Adjusting strain along [001] under uniaxial stress to reach a given transverse strain in YGaIn2N4 (Pm)

Goal: a transverse strain of 0.767 % for YGaIn2N4 (Pm), within 0.080 %, set by strain along [001] under uniaxial stress. All runs are PBEsol calculations in Quantum ESPRESSO 7.5. Only the following settings are available for runs: -2, -1, +1 and +2 %.

The first run, at -1 %, gives 0.390 %.

The value is too low. Since a crystal that is stretched in one direction usually shrinks across it, the next run uses -2 %, which gives 0.783 %.

With this result inside the tolerance, the search ends. It took two runs.

Exactly 0.767 % corresponds to roughly -1.96 %, by interpolation between the runs.